This section searches 12 crystals that contain magnesium for a formation energy of -0.85 eV/atom ± 0.07 eV/atom. Calculations use HSE06 in VASP 6.6.1, one candidate at a time.

The candidates and their known mean atomic mass:

| candidate | mean atomic mass (u) |
|---|---|
| MgNbVO6 (Cm) | 29.3 |
| MgPb2SeS2 (P-3m1) | 97.0 |
| Mg2InAgSe4 (I-42m) | 73.4 |
| MgZnO2 (Pmc2_1) | 30.4 |
| MgAg2SiTe4 (I-4) | 97.3 |
| Mg2CdSe3 (Cc) | 66.3 |
| Na2MgSnSe3S (Cm) | 57.2 |
| MgNiO3 (R-3) | 26.2 |
| Mg2Zn3Se4S (R3m) | 59.3 |
| MgGeBi2 (I-42d) | 128.7 |
| Mg2AlCuSe4 (I-42m) | 56.9 |
| SrMg2As2 (P-3m1) | 57.2 |

In earlier results for crystals that contain magnesium, mean atomic mass and formation energy mostly rise together: a higher mean atomic mass means a higher formation energy. This informs which candidate is tried. Candidate 1: MgZnO2, result -2.16 eV/atom. The value is too low. MgPb2SeS2, whose mean atomic mass is higher at 97.0 u, is calculated next and gives -0.83 eV/atom. This crystal fits the search, which ends after two runs.